### A search over the pressure for a target minimum direct gap in HgTe (P3_221)

For HgTe (P3_221), the task is to find the pressure at which the minimum direct gap comes to 1.09 eV, give or take 0.02 eV. The runs were done with GLLB-SC in GPAW. Before these calculations, the structures were relaxed with r2SCAN, which is a different method from the one used for the values here. One thing to be aware of is that the setting cannot be varied freely. Runs are possible at 0, 0.5, 1 and 2 GPa and at no other values.

A first run at 0 GPa gives 1.34 eV. Starting at an extreme setting has a useful consequence here: the value was too high, so every remaining candidate lies on the same side. The next run used 0.5 GPa and returned 1.16 eV. That step went the right way but not far enough, so the next run is at 1 GPa, further on. It gives 1.09 eV. That is within the tolerance, so the search stops here.